Which of 10 films with (010) faces has an ionisation energy of 4.6 eV, within 0.1 eV? We calculate the ionisation energy one candidate at a time with PBEsol in CP2K. Before the calculations, the structures were relaxed with PBE.

Earlier calculations give the band gap of each candidate. They are listed below.

<table>
<tr><th>candidate</th><th>crystal structure</th><th>film</th><th>band gap (eV)</th></tr>
<tr><td>Cd5Te4Se(010)</td><td>R3m</td><td>6.9 Å</td><td>1.419</td></tr>
<tr><td>Si4GeC3(010)</td><td>Cm</td><td>6.4 Å</td><td>0.640</td></tr>
<tr><td>SiO2(010)</td><td>Cc</td><td>4.4 Å</td><td>5.985</td></tr>
<tr><td>TaTlS3(010)</td><td>Pnma</td><td>7.1 Å</td><td>2.022</td></tr>
<tr><td>HfGeO4(010)</td><td>Cmmm</td><td>6.7 Å</td><td>1.855</td></tr>
<tr><td>HfTiO4(010)</td><td>Pc</td><td>15.0 Å</td><td>2.862</td></tr>
<tr><td>Ta2O5(010)</td><td>Cmmm</td><td>6.6 Å</td><td>1.811</td></tr>
<tr><td>SnSiO4(010)</td><td>Cmmm</td><td>13.0 Å</td><td>1.388</td></tr>
<tr><td>HfSnO4(010)</td><td>Cmmm</td><td>13.8 Å</td><td>1.427</td></tr>
<tr><td>Sc4AlInN6(010)</td><td>Cmmm</td><td>13.4 Å</td><td>0.352</td></tr>
</table>

In films with (010) faces, a higher ionisation energy mostly goes with a larger band gap, according to earlier results. This guides the search. The first candidate is TaTlS3(010). Its ionisation energy comes out as 5.9 eV. The value is above the target. We move to a smaller band gap and try Si4GeC3(010) (0.640 eV), which gives 5.0 eV. Above target. Sc4AlInN6(010) has a smaller band gap, 0.352 eV, and gives 3.9 eV. Summary: no hit. Expected band gap: between 0.352 eV and 0.640 eV, based on the results and the search rule. Untried candidates in that range: none. Closest result: Si4GeC3(010), with 5.0 eV.